**Finding the strain along [0001] under uniaxial stress that gives AlGaIn2N4 (P3m1) a target band gap**

Using SIESTA at the PBE level, we searched for the strain along [0001] under uniaxial stress giving AlGaIn2N4 (P3m1) a band gap of 0.464 eV, within 0.020 eV. Before the calculations, the structures were relaxed using PBEsol. We can carry out calculations at -2.4, -1.2, 0, +1.2 and +2.4 %, and at no other settings.

We started at −2.4 %, which gives 0.722 eV.

Starting from an extreme setting gave a value above the target. That leaves only the settings on one side, and −1.2 % comes next, at 0.646 eV.

From the last two runs, a linear estimate gives roughly +1.7 %. The run at +1.2 %, the closest available, yields 0.466 eV.

This is close enough to 0.464 eV, and the search ends after three runs.